**Finding a crystal with a chosen electron affinity among films that contain selenium**

Out of 14 films that contain selenium, I looked for one with an electron affinity of 3.59 eV, within 0.06 eV. Each candidate was calculated in turn using rev-vdW-DF2 in CP2K. The crystal structures had already been relaxed with PBEsol before these calculations were done. The following table shows the band gap of each candidate, which was obtained in earlier calculations.

| candidate | crystal structure | film | band gap (eV) |
|---|---|---|---|
| TaInSe2S2(001) | P2_1/c | 6.3 Å | 0.84 |
| CdHgTeSe(11-20) | R3m | 6.7 Å | 0.87 |
| ZnSe(10-10) | wurtzite | 3.4 Å | 2.18 |
| Cd2SeS(11-20) | R3m | 4.2 Å | 1.98 |
| LiBiTeSe(100) | Pmn2_1 | 8.9 Å | 0.67 |
| Cd5TeSe2S2(100) | Imm2 | 4.3 Å | 2.00 |
| PdSeS(010) | Pca2_1 | 5.9 Å | 0.85 |
| ZnCd2SeS2(100) | I-4m2 | 8.1 Å | 1.51 |
| Pb3SeS2(11-20) | P-3m1 | 4.2 Å | 1.57 |
| ScCuSe2(110) | I-42d | 8.0 Å | 0.88 |
| GaCuSe2(110) | I-42d | 4.0 Å | 1.79 |
| GeSnSb2Te3Se2(010) | Cm | 11.8 Å | 0.59 |
| MgScSe2I(100) | I-4m2 | 4.3 Å | 1.68 |
| Ga2SeS2(010) | Cc | 13.1 Å | 1.31 |

Earlier results for films that contain selenium show that those with a larger band gap mostly have a smaller electron affinity, and this was used to guide the choice of candidates.

For the first candidate, LiBiTeSe(100), the electron affinity is 4.33 eV. Since the result is too high, I moved to Ga2SeS2(010), whose band gap is larger at 1.31 eV, and this gives 4.78 eV. For Ga2SeS2(010) the value went the wrong way, which shows that the band gap does not decide everything. The search carries on from here. Since the result is too high, I moved to ZnSe(10-10), whose band gap is larger at 2.18 eV, and this gives 3.60 eV. This is within the tolerance, so this crystal is the one that was being looked for.